Target: a longitudinal speed of sound of 4.09 km/s, within 0.08 km/s, among 9 crystals that contain platinum. Each candidate is calculated in turn with MACE-MPA-0 in MACE 0.3.16. The mean atomic mass of each candidate is already known:

| candidate | mean atomic mass (u) |
|---|---|
| PtPbTeS (R3m) | 140.5 |
| MnFeNiPt (Pmmm) | 91.1 |
| Pd3PtSe8 (R-3) | 95.5 |
| CuPt (P4/mmm) | 129.3 |
| Ti4Ni3PtSi4 (Pm) | 56.2 |
| Al2CuPt2 (P3m1) | 101.5 |
| Ni2Pd2PtRuSi3 (Amm2) | 79.0 |
| CoPtSi4 (R-3m) | 61.1 |
| AlCu2Pt (I-4m2) | 87.3 |

In crystals that contain platinum, earlier results link a higher mean atomic mass mostly to a lower longitudinal speed of sound. This trend guides which candidate comes next.

First, AlCu2Pt is calculated: 4.57 km/s.

To lower the result, Al2CuPt2 is chosen for its higher mean atomic mass of 101.5 u. It gives 4.39 km/s.

Linear estimation from the last two results suggests a mean atomic mass near 125.2 u. Among the remaining crystals, CuPt with 129.3 u is closest and gives 4.05 km/s.

This is within tolerance of the target, 4.09 km/s, so this crystal is the one sought. The search took three runs.